### Adjustment of biaxial strain in the (001) plane to obtain a given mean nearest-neighbour distance in SrO (rock salt)

The aim is to find the biaxial strain in the (001) plane for which SrO (rock salt) has a mean nearest-neighbour distance of 2.5670 Å, to within 0.0009 Å. Calculations with rigid-ion Morse, carried out in LAMMPS, serve this purpose. Results can be obtained at 0, +0.75, +1.5 and +2.25 %, and at no other settings.

At +1.5 %, the first run produces a value of 2.5602 Å. This value is too low, and a single run does not indicate in which direction to proceed. A second run is therefore made at +0.75 %, giving 2.5664 Å. The target is thereby reached within the tolerance, and the search closes after two runs.